Adjustment of biaxial strain in the (001) plane to obtain a prescribed maximum zone-centre phonon frequency without LO shift for InN (zinc blende)

This section describes a search for the biaxial strain in the (001) plane that brings the maximum zone-centre phonon frequency without LO shift of InN (zinc blende) to 528 cm⁻¹, with a tolerance of 3 cm⁻¹. All runs use PET-OMAD-S+D3(BJ) in UPET 0.3.1. The available settings are limited to -4.5, -3, -1.5 and 0 %, and no runs are possible at other values.

The initial setting is 0 %, for which the calculation gives 469 cm⁻¹.
With the first run made at a limit of the range and its value too low, settings on only one side are left for consideration. -3 % is selected next. The result is 507 cm⁻¹.
The last two runs are joined by a straight line, which meets the target at roughly -4.7 %. A run at -4.5 %, the nearest available setting, yields 527 cm⁻¹.
The target is thereby met within the tolerance, so no further runs are made.